Question: at what biaxial strain in the (001) plane does the mean nearest-neighbour distance of CsOs2O6 (Fd-3m) reach 2.065 Å, within 0.001 Å? I answered this with PBE calculations in CP2K 2026.2. The setting can only take the values -3, -1.5, 0, +1.5 and +3 %.

First run, at 0 %: 2.062 Å.

The value so far is too low. Since stretching a crystal usually moves its atoms apart, the next setting to try is +1.5 %, which gives 2.065 Å.

The target was 2.065 Å, and this result is within the tolerance, which ends the search.